The question is which of 10 antimony-doped crystals that contain phosphorus has a substitution energy of 0.83 eV, to within 0.10 eV. The substitution energy is calculated for one candidate at a time with r2SCAN in the unnamed code. Values of change in volume per atom already calculated for the candidates:

| candidate | crystal structure | defect | change in volume (%) |
|---|---|---|---|
| BP | wurtzite | Sb-doped, cell of 72 atoms | 1.320 |
| Mg4P2Se | P4/mmm | Sb-doped, cell of 28 atoms | 2.425 |
| CdSiP2 | I-42d | Sb-doped, cell of 32 atoms | 3.077 |
| Mg2Si2AsP3 | C2 | Sb-doped, cell of 32 atoms | 2.280 |
| Sc2BiP | P6_3/mmc | Sb-doped, cell of 32 atoms | −0.312 |
| Zn2PN3 | Cmc2_1 | Sb-doped, cell of 36 atoms | 6.849 |
| Nb4As3P | Cm | Sb-doped, cell of 48 atoms | 1.336 |
| Cu3PS4 | Pmn2_1 | Sb-doped, cell of 32 atoms | 2.775 |
| Al5In2As4P3 | R3m | Sb-doped, cell of 42 atoms | 1.235 |
| ZnSiP2 | I-42d | Sb-doped, cell of 40 atoms | 2.148 |

For antimony-doped crystals that contain phosphorus, earlier data show a higher substitution energy mostly accompanying a larger change in volume per atom. That trend informs which candidate comes next.

1. The first candidate is Sb-doped Nb4As3P, and its substitution energy comes out as 2.31 eV.
2. That is too high, so a crystal with a smaller change in volume per atom is next: Sb-doped Sc2BiP, whose change in volume per atom is −0.312 %. It gives −0.56 eV.
3. By a linear estimate the target sits at a change in volume per atom of about 0.486 %, so the next candidate is Sb-doped Al5In2As4P3, with 1.235 %, the nearest of those left. Result: 0.80 eV.

This crystal meets the target of 0.83 eV, so no further candidates need checking.